# Share of S replaced by Se needed to reach a target lattice parameter b for PtSnS4 (single layer)

Sought here is the share of S replaced by Se that gives PtSnS4 (single layer) a lattice parameter b of 6.291 Å within 0.010 Å. The values come from PBEsol in GPAW. Runs are possible only at 0, 37.5, 50, 87.5 and 100 %.

The search begins at 0 %, with a result of 6.205 Å. Too low: that was the outcome of the first run, made at the end of the available range. With the search now confined to one side, 50 % is tried next and gives 6.321 Å.

A straight line through the last two runs reaches the target at about 37 %. The nearest available setting, 37.5 %, gives 6.292 Å. This falls within the tolerance, so the search for 6.291 Å ends with three runs.